Which of 14 crystals that contain niobium has a minimum direct gap of 3.23 eV, to within 0.09 eV? To answer this, the minimum direct gap is calculated with PBEsol in Quantum ESPRESSO 7.5 for one candidate at a time. Known values of the mean atomic mass for all candidates are collected in the table below.

```
candidate      structure  mean atomic mass (u)
Sr2NbGaO6         P4/mmm                 43.39
NbAsO4            Pna2_1                 38.64
SrLiZrNbO6         F-43m                 37.47
LiNbO3              P4mm                 29.57
LaNbO4              C2/c                 49.30
NbGaO4              Cmmm                 37.77
NbRhGe      half-Heusler                 89.48
NbGaF6               R-3                 34.58
Li2TaNbO6            R-3                 38.37
NbGaPb2O6         P4/mmm                 67.30
NbSn2SbO6           Amm2                 54.81
NbInC2            P6_3mc                 57.94
Nb2Cd2O7           Fd-3m                 47.51
Ba2ScNbO6         P4/mmm                 50.85
```

Among crystals that contain niobium, a higher mean atomic mass has in earlier results mostly gone together with a smaller minimum direct gap. The search draws on this tendency.

The first calculation, for Nb2Cd2O7, gives a minimum direct gap of 2.35 eV.

Being too low, this value points to a crystal with a lower mean atomic mass. NbGaF6, with 34.58 u, is calculated next and gives 3.21 eV.

This crystal thus satisfies the criterion, and the search ends here.